Calculations with PBEsol in the unnamed plane-wave code are used to determine the biaxial strain in the (0001) plane at which HfCu2P2 (P-3m1) attains a density of 8.322 g/cm³, to within 0.008 g/cm³. The search is confined to the settings -1.5, -1, -0.5 and 0 %, since these are the only ones at which a run can be made.

At 0 %, the starting point, the result is 8.224 g/cm³.

It is known that stretching a crystal usually lowers its density. With the current value too low, this fixes the side on which the search must continue, and the run with -0.5 % returned 8.275 g/cm³.

Drawing a straight line through the last two points, one expects the target near -0.96 %. The run at -1 %, the nearest setting to this, yields 8.325 g/cm³.

With this value inside the tolerance, the search comes to an end.